We want to know at which thickness of a film with (10-10) faces the mean nearest-neighbour distance of AlCo (R-3m) comes to 2.3988 Å, allowing 0.0030 Å either way. PBE calculations in Quantum ESPRESSO 7.5 will tell us. The settings you can choose from are 3.9, 4.7, 5.5 and 6.3 Å, and nothing in between can be run.

Our first run is at 3.9 Å. The result is 2.3707 Å. With 4.7 Å, the next run gives 2.3864 Å. This is the only direction left, because the first run used the last setting at one end of the range and its value was too low. That moved toward the target, but not far enough. The next run is further on, at 5.5 Å, and gives 2.3985 Å. The target is reached at 5.5 Å, with 2.3985 Å. In total, three runs were made.

The table below lists all the runs described above, in the order in which they were made.

| thickness (Å) | mean nearest-neighbour distance (Å) |
|---|---|
| 3.9 | 2.3707 |
| 4.7 | 2.3864 |
| 5.5 | 2.3985 |